Let's find a crystal among 15 crystals that contain zinc whose formation energy is -2.144 eV/atom, within 0.090 eV/atom. We run VASP with PBE+U on one candidate at a time. Here is the mean atomic mass of each candidate, known before the search starts.

```
candidate            mean atomic mass (u)
Mn11ZnO16 (C2)                         33
Rb2Zn2CoO4 (C2/c)                      47
ZnNiTe3O8 (C2)                         49
V3ZnO6 (Cmmm)                          31
V2ZnPb2O8 (Cmce)                       55
Ta2Zn2Fe2O9 (C2)                       50
Gd2Zn2Cu5 (R-3m)                       85
Mn9Zn2CuO16 (C2)                       34
Mn3Zn2InO8 (R-3m)                      38
ZnCo2O4 (spinel)                       35
Mn3ZnCr8O16 (C222)                     32
Gd2Zn3Fe14C2 (C2/m)                    63
VZnInO4 (P222_1)                       42
EuZn8Cd3 (I4_1/amd)                    84
Eu2Zn5Pb (Cmcm)                       105
```

Earlier results give a useful rule for crystals that contain zinc: where the mean atomic mass is higher, the formation energy is mostly higher as well. We let this guide the choice.

Our first choice is Gd2Zn2Cu5, and we get -0.212 eV/atom. The result exceeds the target. The next choice, Mn9Zn2CuO16, has a lower mean atomic mass of 34 u and gives -1.915 eV/atom. Too high. V3ZnO6, whose mean atomic mass is 31 u, is lower in mean atomic mass and gives -2.137 eV/atom. That matches the target of -2.144 eV/atom, and we can stop after three runs.